Among 11 crystals of space group Fmm2, a crystal with a density of 4.115 g/cm³, within 0.200 g/cm³, is sought. Candidates are calculated one after the other with PBEsol in VASP 6.6.1. The following table gives the mean atomic mass, already known, for each candidate.

| candidate | mean atomic mass (u) |
|---|---|
| NbVWSi6 | 55.13 |
| Na3SbAs2Cl2 | 51.43 |
| Si2Ge3Pb2C | 87.56 |
| Zn4BeCdHg2Te4Se4 | 100.65 |
| Co5Ir3Mo8 | 102.43 |
| Al2In2AsP3 | 56.43 |
| HfSi2SnO8 | 40.11 |
| Al8SbAs4PN2 | 43.52 |
| TaNb7N8 | 58.96 |
| Al3InAs2P2 | 50.94 |
| Hg2Pb2Te3Se | 159.67 |

In choosing candidates, use is made of earlier results for crystals of space group Fmm2, in which a higher density was mostly found where the mean atomic mass was higher. A first calculation was made for Al3InAs2P2, giving 3.715 g/cm³. Since the result was too low, Al2In2AsP3 was chosen next for its higher mean atomic mass of 56.43 u. A value of 4.010 g/cm³ was obtained. This crystal is therefore taken to be the one sought, and the search is concluded after two runs.